This section searches 12 crystals of three elements for an effective hole mass of 1.66 mₑ, with a tolerance of 0.09 mₑ. The effective hole mass is calculated for each candidate in turn, with LAK in VASP 6.6.1. For each candidate, the minimum direct gap is already known from earlier calculations:

| candidate | minimum direct gap (eV) |
|---|---|
| YAlN2 (R3m) | 3.13 |
| K3SbS4 (I-43m) | 2.92 |
| Na3SbS4 (I-43m) | 2.73 |
| YAlN2 (P4/mmm) | 0.92 |
| Sr2TiO4 (I4/mmm) | 2.79 |
| Hf3SiO8 (Immm) | 3.43 |
| WPb2O5 (C2/m) | 3.59 |
| Al2SbAs (R3m) | 1.01 |
| Sr3Si2As4 (C2/c) | 1.45 |
| YTaO4 (Cmmm) | 3.26 |
| TiSi2O6 (C2) | 4.88 |
| GaAlSb2 (P-4m2) | 0.85 |

In earlier results for crystals of three elements, minimum direct gap and effective hole mass have mostly risen together, a larger minimum direct gap going with a larger effective hole mass. This helps decide which candidate to try.

First, Hf3SiO8 is calculated. Its effective hole mass is 1.76 mₑ.

Too high, so YTaO4 is tried next, with a smaller minimum direct gap of 3.26 eV. Its result is 2.33 mₑ.

With YTaO4, the value moved the wrong way despite the rule of thumb, showing that the minimum direct gap alone does not decide the outcome. The search continues from here. To bring the value down, a crystal with a smaller minimum direct gap is chosen: Na3SbS4, at 2.73 eV. It gives 1.07 mₑ.

A linear estimate places the target at a minimum direct gap of about 2.98 eV. The nearest candidate still available is K3SbS4, with 2.92 eV, and its result is 1.61 mₑ.

With this result the target is met, and the search among the crystals is complete.